Search over thickness of a film with (010) faces for a target density of states near the Fermi level in NiGe (Pnma)

The aim here is to find the thickness of a film with (010) faces at which NiGe (Pnma) has a density of states near the Fermi level of 0.668 states/eV per atom, within 0.006 states/eV per atom. The density of states near the Fermi level was calculated with PBE in CP2K. Runs could be performed only at 3.5, 5.2, 7 and 8.7 Å.

A first run at 8.7 Å gives 0.560 states/eV per atom. Because the first run was made at an extreme setting and its value came out too low, the search can move in one direction only. With 5.2 Å, the result is 0.587 states/eV per atom. The value approached the target without reaching it, so the next run is further along, at 3.5 Å. This yields 0.671 states/eV per atom. This is within the tolerance of the target, and the search ends here.